## Searching films that contain indium for a given band gap

This section looks for one among 14 films that contain indium with a band gap of 1.9 eV, within 0.1 eV. Candidates are calculated one at a time with PBE in GPAW 26.7.0. For each candidate, the mean nearest-neighbour distance is already known from earlier calculations. The following table gives these values.

```
candidate        crystal structure    film  mean nearest-neighbour distance (Å)
Al2In2BP5(010)                  Cm   3.8 Å                                2.189
In3As2P(11-20)                P3m1   6.5 Å                                2.612
GaInS3(11-20)                  R3c   6.4 Å                                2.355
MgIn(110)                   P4/mmm  11.6 Å                                3.174
AlInAsP(11-20)                 R3m  10.3 Å                                2.459
Al2InAs2P(100)                Imm2   4.1 Å                                2.406
In2AsP(100)                 Pmn2_1   8.6 Å                                2.580
AlInBAs3(11-20)               P3m1   5.9 Å                                2.280
In2AsN(100)                 Pmn2_1   7.8 Å                                2.251
GaInBiI(10-10)              P6_3mc   8.8 Å                                2.953
In3AsP2(100)                 I-4m2   6.4 Å                                2.583
InCuAuSb(11-20)               P3m1   8.6 Å                                2.675
AlInP2(11-20)                  R3m   8.1 Å                                2.406
In2TeS(100)                 Pmn2_1   6.4 Å                                2.633
```

Earlier work on films that contain indium gives a rule. A larger mean nearest-neighbour distance mostly means a smaller band gap. The search follows this rule. The search begins with In2AsP(100), which gives 1.0 eV. The result is too low. The next candidate is Al2In2BP5(010), with a smaller mean nearest-neighbour distance of 2.189 Å. It gives 1.8 eV. The value is close enough to 1.9 eV. This crystal is therefore the answer.